### Pressure needed for a given linear thermal expansion coefficient at 300 K in PtS (P4_2/mmc)

At which pressure does PtS (P4_2/mmc) reach a linear thermal expansion coefficient at 300 K of 2.72 ×10⁻⁶/K, within 0.07 ×10⁻⁶/K? Runs with PBEsol in Quantum ESPRESSO 7.5 answer this. We can compute at 0, 2.5, 5 and 7.5 GPa, and at no setting in between.

Starting at 0 GPa: 3.39 ×10⁻⁶/K.

Too high on the first run, which already used an extreme setting. The search can only continue on the opposite side. 2.5 GPa gives 2.75 ×10⁻⁶/K. This result is close enough to 2.72 ×10⁻⁶/K, and the search ends.